This page tracks a search among 15 crystals that contain indium. The goal is a minimum direct gap of 2.5 eV, give or take 0.1 eV. Candidates are calculated one by one with r2SCAN+D3(BJ) in the unnamed code.

The volume per atom of every candidate is already known from earlier calculations. Here they are.

```json
[
  {"candidate": "ScInSe3", "structure": "P3m1", "volume per atom (Å³)": 27.70},
  {"candidate": "Ga3InSe4", "structure": "P2_1/m", "volume per atom (Å³)": 25.79},
  {"candidate": "In2AsP", "structure": "P-4m2", "volume per atom (Å³)": 26.71},
  {"candidate": "In2AsP", "structure": "R3m", "volume per atom (Å³)": 26.72},
  {"candidate": "Al3Ga2InP6", "structure": "P31m", "volume per atom (Å³)": 20.95},
  {"candidate": "GaInP2", "structure": "P3m1", "volume per atom (Å³)": 22.65},
  {"candidate": "Sc2InN3", "structure": "P-3m1", "volume per atom (Å³)": 11.66},
  {"candidate": "Al3GaIn4S12", "structure": "R3", "volume per atom (Å³)": 19.40},
  {"candidate": "InSbTe2Se", "structure": "R3m", "volume per atom (Å³)": 30.14},
  {"candidate": "Ga4In2SeS5", "structure": "Cm", "volume per atom (Å³)": 23.73},
  {"candidate": "Ga2InSb3", "structure": "I-4m2", "volume per atom (Å³)": 30.40},
  {"candidate": "Al3GaIn4O12", "structure": "R3", "volume per atom (Å³)": 10.29},
  {"candidate": "In2Se3", "structure": "Pnma", "volume per atom (Å³)": 30.12},
  {"candidate": "ZnIn2SiO6", "structure": "I4/m", "volume per atom (Å³)": 10.19},
  {"candidate": "LiIn2AgS4", "structure": "I-4", "volume per atom (Å³)": 23.29}
]
```

In earlier results for crystals that contain indium, candidates whose volume per atom is larger mostly have a minimum direct gap that is smaller. We rely on this when choosing.

1. For InSbTe2Se, the first candidate, we get 0.5 eV.
2. Too low. We move to a smaller volume per atom and try Sc2InN3 (11.66 Å³). The result is 2.5 eV.

This crystal meets the target of 2.5 eV within the tolerance. We stop here, after two runs.